At which share of Si replaced by Hf does TiSi3O8 (Immm) have a mean nearest-neighbour distance of 1.89 Å, within 0.01 Å? This is determined with SevenNet-l3i5 calculations in SevenNet 0.13.0. The answer must come from runs at 0, 33.3, 66.7 and 100 %, since these are the only settings that can be computed.

Run 1 is at 33.3 %: 1.81 Å. This is too low, and one run does not show which direction raises it. A second run at 66.7 % gives 1.89 Å. This is close enough to 1.89 Å. The search is complete.